### Finding the thickness of a hydrogen-capped film with (100) faces that gives SiSn (Pmma) the band gap I want

Which thickness of a hydrogen-capped film with (100) faces brings the band gap of SiSn (Pmma) to 1.74 eV, within 0.05 eV, can be answered with PBE+D3(BJ) calculations in VASP 6.6.1, and that is what was done here. The geometries used here come from an earlier relaxation with PBE. Only 4.2, 6.3, 8.4 and 10.5 Å are available as settings for the runs.

The search begins at 8.4 Å, which gives 1.06 eV.

The value is below the target. With only one run there is no way to know which direction helps, so a second calculation at 6.3 Å follows and yields 1.32 eV.

The change was in the right direction, though not enough of it, so the next run continues to 4.2 Å. The result is 1.74 eV.

The result is within the tolerance, which ends the search after three runs.